SevenNet-l3i5+D3(BJ) calculations in SevenNet are used to identify, among 13 crystals of four elements, a crystal whose elastic constant C11 equals 79 GPa within 5 GPa. One candidate is calculated at a time.

For each candidate, the volume per atom obtained in earlier calculations is summarised in the table below.

```
candidate   structure  volume per atom (Å³)
Al6Cd4SO12      I-43m                 15.26
Mg2SiCO6          R32                 10.06
MgHgTeSe          R3m                 31.03
LaBiTe2O       P4/nmm                 28.26
ScGaIn2O6          R3                 11.89
Na2Sr2CS          P-6                 21.08
KLiTa2O6           R3                 12.39
YBe2N2Cl        P-6m2                 11.60
Zn4SiSnO8         I-4                 12.63
LaYNb2O8          I-4                 13.37
LuScBr2O2        P4mm                 18.72
LuAlGa2S6          R3                 19.03
BaSrSO            R3m                 23.89
```

Among crystals of four elements, a lower elastic constant C11 has mostly been found together with a larger volume per atom in earlier work. The selection is guided accordingly.

KLiTa2O6 is calculated first and gives 167 GPa. The result lies above the target, and the next candidate is therefore Na2Sr2CS, whose volume per atom is larger at 21.08 Å³. A value of 82 GPa is obtained. The target of 79 GPa is thus met by this crystal, and no further candidates were examined.